### SiO2 (rutile): adjusting share of Si replaced by Hf to reach a chosen lattice parameter a

This search fixes the share of Si replaced by Hf for which SiO2 (rutile) reaches a lattice parameter a of 4.51 Å, give or take 0.03 Å. Calculations: SOGGA, VASP. The setup allows runs at 0, 25, 50, 75 and 100 % and at no other settings.

We start at 100 % and get 4.80 Å. Since the first run already uses an extreme setting and its value is too high, the search can only move one way. 50 % is next and gives 4.50 Å. The result falls within the tolerance, and the search ends. Interpolation between the runs gives about 51.7 % for exactly 4.51 Å.